**Choosing the biaxial strain in the (111) plane for a target density in ZrNi5 (F-43m)**

We want to know at what biaxial strain in the (111) plane the density of ZrNi5 (F-43m) comes to 8.610 g/cm³, give or take 0.020 g/cm³. To find out, we run PBE in VASP 6.6.1. Calculations are limited to this set: -1.2, 0, +1.2 and +2.4 %.

The first setting is 0 %, which gives 8.482 g/cm³. We know that stretching a crystal usually lowers its density. With the current value too low, that points towards -1.2 %, and the run there gives 8.606 g/cm³. This is within the tolerance of the target, so the search stops here.